This section searches 11 crystals that contain gallium for a minimum direct gap of 0.389 eV, with a tolerance of 0.050 eV. Each candidate is calculated in turn with PBE using FLEUR. The structures were taken from an earlier relaxation with PBEsol.

Each candidate's mean atomic mass is known in advance and appears in the following table.

\begin{tabular}{lrr}
\hline
candidate & structure & mean atomic mass (u) \\
\hline
AlGaSbAs & P3m1 & 73.3 \\
Ga3As2P & P3m1 & 65.0 \\
LiGaS2 & R-3m & 35.2 \\
AlGa2In2N5 & R-3m & 46.6 \\
ScGaSb2 & P3m1 & 89.5 \\
GaB2P3 & I-4m2 & 30.7 \\
AlGaSbAs & Pmm2 & 73.3 \\
GaIn2AsP2 & Imm2 & 72.7 \\
AlGa2SbAs2 & I-4m2 & 73.0 \\
AlGa2InO6 & P-3m1 & 37.7 \\
GaBSbAs & R3m & 69.3 \\
\hline
\end{tabular}

For crystals that contain gallium, earlier results indicate that the mean atomic mass and the minimum direct gap mostly move in opposite directions: a higher mean atomic mass tends to accompany a smaller value of minimum direct gap. The choice of candidates follows this.

First, AlGaSbAs (Pmm2) is calculated, giving a minimum direct gap of 0.329 eV.

This result is too low, so the next candidate has a lower mean atomic mass: GaIn2AsP2, with 72.7 u. It gives 0.418 eV.

This crystal fulfils the condition, which concludes the search.